The question is at which biaxial strain in the (0001) plane the volume per atom of VB2 (P6/mmm) reaches 7.728 Å³, within 0.020 Å³, and PBE calculations in VASP 6.6.1 are used to find it. Only -3, -2, -1 and 0 % are available as settings for the runs.

The search begins at 0 %, which gives 7.850 Å³. The value so far is too high, and since stretching a crystal usually gives it more volume, the next setting to try is -1 %, which gives 7.734 Å³. This is close enough to 7.728 Å³: -1 % gives 7.734 Å³, found in two runs.